The aim here is to find the pressure at which Cu (fcc) attains a density of 10.09 g/cm³, to within 0.10 g/cm³. The answer comes from calculations with PBEsol, run in the unnamed code. Calculations are available only at the following settings: -2, -1, 0, 3, 7, 15, 30, 50, 75 and 100 GPa.

The search begins at 0 GPa, where the result is 9.33 g/cm³.

It is well established that pressure raises the density. As the current result was too low, the setting 50 GPa was the sensible next choice, and it returned 11.24 g/cm³.

On a linear estimate from the last two runs, the target lies near 19.9 GPa. The nearest setting on offer is 15 GPa, with a result of 10.04 g/cm³.

The value is acceptably close to 10.09 g/cm³, and no further runs are required.

For reference, all of the runs discussed so far are collected in the following table, in the sequence in which they were made.

```
pressure (GPa),density (g/cm³)
0,9.33
50,11.24
15,10.04
```